Among 11 crystals of space group P-4m2, I looked for one with a lattice parameter a of 4.4061 Å, give or take 0.0400 Å. Each candidate was calculated separately with PW91 in GPAW 26.7.0.

The mean atomic mass is already known for every candidate:

| candidate | mean atomic mass (u) |
|---|---|
| Zr3HfS8 | 59.1 |
| Al2AsP | 40.0 |
| In2SbN | 91.4 |
| GaBP2 | 35.6 |
| HgCdTe2 | 142.1 |
| AlInP2 | 50.9 |
| Cd2SeS | 84.0 |
| In4SbAsP2 | 89.7 |
| GaAlN2 | 31.2 |
| GaInSb2 | 107.0 |
| Zr3HfSe8 | 90.3 |

For crystals of space group P-4m2, earlier results suggest that those with a higher mean atomic mass mostly have a larger lattice parameter a too. That helps narrow down which candidate to try. Zr3HfSe8 comes first, at 4.6352 Å. That's above the target. Next is Zr3HfS8, whose mean atomic mass is lower at 59.1 u, and it gives 4.4033 Å. This one meets the target of 4.4061 Å, so the search ends here after two runs.